Searching crystals that contain titanium for a crystal with a chosen density

One of 13 crystals that contain titanium is wanted with a density of 2.68 g/cm³, within 0.20 g/cm³. Candidates are calculated one at a time with SevenNet-0+D3(BJ), using SevenNet 0.13.0.

The table below lists the mean atomic mass of each candidate, which is already known.

```
candidate      structure  mean atomic mass (u)
HfTiSiSnO8         I-4m2                  41.8
TiSiO4              P2/c                  23.3
Ba4Hf2TiPbO12     I4/mmm                  67.7
Zr2HfTiS8          I-42m                  55.4
Ba2ZrTiO6          Fm-3m                  51.0
TiSnN2Cl2           Pmm2                  44.2
HfTi2Ni3Sn3         Imm2                  89.6
TiSi2O6               C2                  22.2
TiCl4               P2/c                  37.9
ZrHf2TiCl16           P1                  53.2
Ti2SiSnO8           Imm2                  30.9
Ti2N2O            I4/mmm                  27.9
BaTiS3          P6_3/mmc                  56.3
```

For crystals that contain titanium, previous calculations show that those with a higher mean atomic mass usually also have a higher density, and the search makes use of this trend. The first candidate is HfTi2Ni3Sn3, and its density comes out at 8.50 g/cm³. Since the value is above the target, the search moves to a crystal with a lower mean atomic mass, namely Ti2N2O (27.9 u), which gives 3.28 g/cm³. The value lies above the target. A lower mean atomic mass is needed, and TiSi2O6, with 22.2 u, gives 2.51 g/cm³. This is within the tolerance of the target value, so this crystal is the answer.